The question addressed here is which share of Co replaced by Pd brings the lattice parameter b of TiV3Co4Si4 (Pm) to 3.5576 Å, to within 0.0040 Å, and it is answered by a series of PBEsol calculations with VASP 6.6.1. Within the present set of calculations, the setting can take only the values 0, 25, 50, 75 and 100 %, and values in between are not accessible.

A first calculation at 50 % gives a value of 3.6185 Å. The first value is above the target, and to learn which direction to take, we perform a second run at 0 %, where the result is 3.5571 Å. The target of 3.5576 Å is thus met within the tolerance, which concludes the search. An interpolation between the calculated points indicates that the value would equal 3.5576 Å at roughly 0.4 %.